**Searching crystals of three elements for a target band gap**

Which of 11 crystals of three elements has a band gap of 2.974 eV, within 0.100 eV? We calculate the band gap for one candidate at a time, with LDA in GPAW 26.7.0. The atom positions and cell shapes come from an earlier relaxation with PBEsol.

For each candidate, the table shows its known mean atomic mass.

<table>
<tr><th>candidate</th><th>mean atomic mass (u)</th></tr>
<tr><td>BaAgBi (P6_3/mmc)</td><td>151</td></tr>
<tr><td>ZrHfO4 (Cmmm)</td><td>56</td></tr>
<tr><td>HfTiO4 (P2/c)</td><td>48</td></tr>
<tr><td>YGaN2 (P4/mmm)</td><td>47</td></tr>
<tr><td>NiPdSn2 (P2_1/m)</td><td>101</td></tr>
<tr><td>AlIn2N3 (Cmc2_1)</td><td>50</td></tr>
<tr><td>NbSbTe4 (Cmmm)</td><td>121</td></tr>
<tr><td>YAl3O6 (R3)</td><td>27</td></tr>
<tr><td>LaAgO2 (R-3m)</td><td>70</td></tr>
<tr><td>Al2SbAs (P3m1)</td><td>63</td></tr>
<tr><td>HgAl2Se4 (I-4)</td><td>81</td></tr>
</table>

Earlier results give a useful hint, at least for crystals of three elements. The mean atomic masses and band gaps mostly move in opposite directions. So a candidate with a higher mean atomic mass likely has a smaller band gap.

First up is YAl3O6, with a band gap of 5.003 eV. That is too high. So the next crystal should have a higher mean atomic mass. We pick LaAgO2, with 70 u. It gives 2.929 eV. This crystal is the one that was sought, and the search stops.